**Using share of Si replaced by Ge to adjust the band gap of Si2N2O (Cmc2_1)**

Calculations with mBJ in VASP 6.6.1 are used to answer one question: at which share of Si replaced by Ge does Si2N2O (Cmc2_1) reach a band gap of 4.3 eV, within 0.1 eV? The crystal structures were relaxed beforehand with PBE, a different method from the one used for these values. Runs can only be made at 0, 25, 50, 75 and 100 %.

The first run, at 0 %, gives 6.6 eV. The first setting tried was the outermost one available. The value it produced was too high. Only one direction is left open. The next run uses 25 % and returns 5.8 eV. From the last two points, a straight line predicts the target at roughly 72 %. At 75 %, the nearest available setting, we get 4.8 eV. The last two runs define a straight line. It meets the target at about 100 %, so we take the nearest setting, 100 %. The result is 4.3 eV. This meets the target of 4.3 eV within the tolerance. The search took four runs.

The following table sums up the runs. They are listed in the same order as they were performed.

```
share replaced (%),band gap (eV)
0,6.6
25,5.8
75,4.8
100,4.3
```